For ZrSO (P4/nmm), the band gap is to be brought to 0.66 eV, within 0.01 eV, by choosing the strain along [110] under uniaxial stress. Calculations with PBEsol in VASP 6.6.1 at different settings settle the question. Calculations are available only at 0, +1, +2 and +3 %, so the answer has to be chosen from among these settings.

The search opens with a run at 0 %, which gives 0.60 eV. We started at one end of the available settings, and the value there is too low. Only the settings on the opposite side can help, so the next run uses +1 % and yields 0.63 eV. On a straight line through the last two points, the target lies at about +2.0 %. The closest setting we can use is +2 %, and there the result is 0.66 eV. Since this lies within the tolerance of the target value, we stop here, having made three runs in total.